Target maximum zone-centre phonon frequency without LO shift 152.20 cm⁻¹, tolerance 30.00 cm⁻¹, among 14 crystals of two elements. Calculations one candidate at a time, HSE06 in VASP.

The table gives the known mean atomic mass of each candidate.

```
candidate           mean atomic mass (u)
SiGe (P-3m1)                          50
SiGe (P-6m2)                          50
BaS2 (Immm)                           67
HfO2 (P4_2/nmc)                       70
MgO2 (Pa-3)                           19
SiGe (zinc blende)                    50
BAs (zinc blende)                     43
SrS2 (Immm)                           51
CdS (wurtzite)                        72
ZnSe (zinc blende)                    72
CdSe (zinc blende)                    96
SiC (P-3m1)                           20
SiGe (P3m1)                           50
WO3 (ReO3 type)                       58
```

Guide for the search: in crystals of two elements, earlier results pair a higher mean atomic mass mostly with a lower maximum zone-centre phonon frequency without LO shift.

Starting with SiC, the maximum zone-centre phonon frequency without LO shift comes out as 971.12 cm⁻¹. A higher mean atomic mass should lower the result. Candidate CdSe (96 u) gives 163.23 cm⁻¹. That matches the target within tolerance. The search ends with this crystal.